### Finding a wanted shear modulus among crystals of four elements

Among 12 crystals of four elements, we look for a shear modulus of 38.75 GPa, with a tolerance of 3.00 GPa. The shear modulus is calculated with SevenNet-l3i5 in SevenNet, one crystal after another.

For each candidate the mean nearest-neighbour distance is already known from earlier calculations:

```
candidate   structure  mean nearest-neighbour distance (Å)
TiTa2RuO8        P2/m                                1.986
Co2NiIrGe2      P-4m2                                2.372
Lu2TaNbO8          C2                                1.969
Zn3GaNi3Sb       Amm2                                2.549
ZrTiPb2O6      P4/mmm                                2.167
HfTi2TaO8        Cmmm                                2.009
ZnHgTeSe         Pmm2                                2.618
SiGeSnN4           Pm                                1.846
Lu2ScAlO6         R-3                                1.999
ZnCdSn2O6          R3                                2.091
In2AuPtGe2       R-3m                                2.717
Ta2WCN2          P3m1                                2.193
```

The choice is guided by a trend seen in earlier results for crystals of four elements: a larger mean nearest-neighbour distance mostly means a lower shear modulus. We start with In2AuPtGe2, which gives 10.28 GPa. The result is below the target. Next is Zn3GaNi3Sb, with a smaller mean nearest-neighbour distance of 2.549 Å, which gives 23.06 GPa. A linear estimate from the last two results places the target near a mean nearest-neighbour distance of 2.343 Å. The closest remaining candidate is Co2NiIrGe2, with 2.372 Å. It gives 28.70 GPa. Linear estimation from the last two results points to a mean nearest-neighbour distance of about 2.057 Å. Next is ZnCdSn2O6, closest at 2.091 Å, giving 37.04 GPa. This is the crystal we were after, which ends the search after four runs.